The minimum direct gap of ZnCdSe2 (Cm) as a function of thickness of a film with (010) faces

The goal is a minimum direct gap of 1.83 eV for ZnCdSe2 (Cm), with a tolerance of 0.05 eV. We vary the thickness of a film with (010) faces and calculate each case with LDA in SIESTA 5.4.2. The atomic positions and cell shapes had already been relaxed with PBEsol. The present calculations start from those structures. Not every setting can be computed. The runs are limited to 4.1, 6.2, 8.3 and 10.3 Å.

We start at 10.3 Å. The result is 1.66 eV. The opening run, at one extreme of the settings, fell short of the target. Because of this, only settings on one side are left. We try 6.2 Å next and obtain 2.05 eV. The target lies between the results at 6.2 Å and at 10.3 Å. So the next run is at 8.3 Å, between the two. It gives 1.85 eV. This is within the tolerance of the target, so the search ends after three runs.